Calculations with rev-vdW-DF2 in VASP 6.6.1 are used to determine the biaxial strain in the (0001) plane at which the minimum direct gap of Mo4Te7Se (P3m1) equals 0.58 eV, within 0.01 eV. Calculations can be carried out at the following settings only: 0, +0.5, +1 and +1.5 %.

First, the calculation is carried out at +1.5 %. The result is 0.54 eV. The value from the first run, made at a limiting setting, is too low. The search is thus confined to one side, and +0.5 % is tried next, giving 0.61 eV. If the last two points are joined by a straight line, the target is met at roughly +0.93 %. At +1 %, the nearest setting that can be used, the result is 0.57 eV. This is within the tolerance, and the search is ended.